The goal is a product of resistivity and mean free path of 9.324 ×10⁻¹⁶ Ω m² for CoSi2 (fluorite), give or take 0.005 ×10⁻¹⁶ Ω m². The question is what strain along [111] under uniaxial stress gets there. We use r2SCAN calculations in the unnamed plane-wave code to find out. Runs were possible at a fixed set of settings only. These were -3, -2, -1 and 0 %.

At 0 %, the calculation gives 9.377 ×10⁻¹⁶ Ω m².

The search began at an extreme setting. The result came out too high. Only settings on one side can bring it down, so -2 % is next. The new value is 9.325 ×10⁻¹⁶ Ω m².

The value is within the tolerance. No further runs are needed.